Question: at which biaxial strain in the (100) plane does the volume per atom of YCrO3 (Pnma) reach 11.382 Å³, within 0.020 Å³? We answer this with MACE-MPA-0+D3(BJ) calculations in MACE. Runs can be done at -2, -1, 0, +1 and +2 % and nowhere else. Any answer has to come from one of these settings.

At +2 %, the first calculation gives 11.518 Å³.

The last result is too high. The relevant physics is that stretching a crystal usually gives it more volume. +1 % lies on the side this suggests. Its result is 11.394 Å³.

The result falls within the tolerance. The search is done, with two runs in total.